# Searching films with (100) faces for a wanted ionisation energy

Out of 10 films with (100) faces, we want the one with an ionisation energy of 4.53 eV, within 0.10 eV. Calculations use HSE06 in VASP 6.6.1 and treat one candidate at a time. We did not relax the structures again, since they had already been relaxed with r2SCAN.

Previous calculations have already given the band gap of all candidates, summarised below.

| candidate | crystal structure | film | band gap (eV) |
|---|---|---|---|
| LaCuSeO(100) | P4/nmm | 4.0 Å | 2.082 |
| Al2Ga3Sb4As(100) | Imm2 | 4.3 Å | 1.528 |
| Sn3TeSe2(100) | Immm | 4.4 Å | 1.314 |
| CuBiSeO(100) | P4/nmm | 9.7 Å | 0.709 |
| BaCdPF(100) | P4/nmm | 8.7 Å | 1.778 |
| Al2InSb3(100) | I-4m2 | 8.9 Å | 1.356 |
| SnPbTeSe(100) | P4/nmm | 6.6 Å | 0.692 |
| Zn5TeS4(100) | I-4m2 | 7.8 Å | 2.413 |
| Sc2O3(100) | C2/m | 16.9 Å | 5.529 |
| ScTaO4(100) | I-4m2 | 3.9 Å | 5.809 |

Previous results for films with (100) faces indicate that the ionisation energy is mostly higher when the band gap is larger. That helps us choose among the candidates. Starting with Sn3TeSe2(100), we find an ionisation energy of 4.78 eV. That is too high, so the next candidate has a smaller band gap: CuBiSeO(100), with 0.709 eV. It gives 4.72 eV. The value exceeds the target, so SnPbTeSe(100), with a smaller band gap of 0.692 eV, comes next and gives 4.50 eV. We have found the crystal we were looking for, after three runs.